Which of the crystals of three elements has the effective electron mass we need

The question for this entry: which of 15 crystals of three elements has an effective electron mass of 0.519 mₑ, within 0.020 mₑ? We calculate the effective electron mass with r2SCAN in VASP 6.6.1, one candidate at a time. The crystal structures were relaxed beforehand with PBE, not with the method used for these values.

For each candidate, the minimum direct gap is known from earlier calculations and is given in the following table.

| candidate | minimum direct gap (eV) |
|---|---|
| Al2CS (R3m) | 2.2 |
| Sc2AlN3 (I-4m2) | 2.8 |
| AgSbS2 (C2/c) | 1.7 |
| Mg3ZnSe4 (Cm) | 2.6 |
| Al5AsP4 (R3m) | 2.7 |
| SiCO4 (F222) | 7.0 |
| Al4As3P (R3m) | 2.5 |
| AlAsO4 (P3_121) | 4.4 |
| SiGe5N8 (R-3m) | 2.6 |
| YAlO3 (R32) | 4.9 |
| YInN2 (P4/nmm) | 1.2 |
| SrPbCl4 (R-3m) | 4.6 |
| ZnCdSe2 (P3m1) | 1.2 |
| Al6PN5 (Cm) | 1.1 |
| AlIn5N6 (P31m) | 0.5 |

For crystals of three elements, earlier results show an effective electron mass that is mostly larger where the minimum direct gap is larger. We let this guide which candidate to try.

First up is Al5AsP4, with a result of 0.331 mₑ. Since we fell short, we look for a larger minimum direct gap. AlAsO4, at 4.4 eV, gives 0.520 mₑ. That is close enough to 0.519 mₑ, and this crystal is the one we were after.